Searching crystals of space group C2/m that contain gallium for a target density

Which of the 11 crystals of space group C2/m that contain gallium has a density of 9.062 g/cm³, within 0.100 g/cm³? To answer this, candidates were calculated one after another with SevenNet-0 in SevenNet.

The mean atomic mass of every candidate is known in advance and is given in the following table.

| candidate | mean atomic mass (u) |
|---|---|
| YAlGa6N8 | 40.39 |
| ZrTa2Ga9 | 90.05 |
| AlGaO3 | 28.94 |
| La4GaCuO8 | 58.35 |
| GaInN2 | 53.14 |
| Sc5GaN6 | 31.55 |
| AlGaS3 | 38.58 |
| Ga2InN3 | 49.38 |
| AlGaTe3 | 95.90 |
| AlGaSe3 | 66.72 |
| AlGaIn2Cd2O8 | 48.51 |

In previous work on crystals of space group C2/m that contain gallium, crystals with a higher mean atomic mass were found for the most part to have a higher density. This observation informed the order in which candidates were examined.

AlGaIn2Cd2O8 was calculated first, with a density of 6.249 g/cm³.

To raise the value, a candidate with a higher mean atomic mass was selected. ZrTa2Ga9, with 90.05 u, gave 9.004 g/cm³.

This crystal thus satisfies the target of 9.062 g/cm³ and concludes the search.